# Adjusting strain along [0001] under uniaxial stress to reach a chosen volume per atom in RuBiO3 (R3c)

I wanted to find the strain along [0001] under uniaxial stress at which the volume per atom of RuBiO3 (R3c) reaches 12.270 Å³, within 0.010 Å³, using PBE calculations in VASP. In this setup, runs are possible only at -1.5, -0.75, 0, +0.75 and +1.5 %.

I began with a run at 0 %, which gave 12.352 Å³. The value so far is too high. Since stretching a crystal usually gives it more volume, I moved to −0.75 %, which gave 12.300 Å³. A straight line through the last two runs reaches the target at about −1.18 %. The nearest available setting is −1.5 %, which gave 12.249 Å³. I found no setting that gives 12.270 Å³ within the tolerance. The settings −1.5 % and −0.75 % are adjacent, and their results lie on either side of the target without reaching it. Of the two, −1.5 % comes closest with 12.249 Å³. Interpolating linearly, the target would be reached at about −1.19 %.